**The shear strain between [1-100] and [11-20] at which Ga3In2N5 (R3m) reaches the wanted minimum direct gap**

For Ga3In2N5 (R3m), we want a minimum direct gap of 0.39 eV (within 0.01 eV) and ask which shear strain between [1-100] and [11-20] gives it. Calculations with r2SCAN in VASP 6.6.1 were used to find out. Our choice was restricted to the settings we could actually run, which were 0, +1.5, +3 and +4.5 %.

At 0 %, the result is 0.51 eV. The value from the first run, at the extreme setting, was too high. With only one direction left to go, we moved on to +3 %. This run gave 0.44 eV.

A linear estimate based on the last two runs gives about +5.1 %. We ran +4.5 %, as close to that as possible, and obtained 0.39 eV. This meets the target of 0.39 eV within the tolerance, which ends the search.

For reference, the following table collects every run described above in the order they were done.

| strain (%) | minimum direct gap (eV) |
|---|---|
| 0 | 0.51 |
| 3 | 0.44 |
| 4.5 | 0.39 |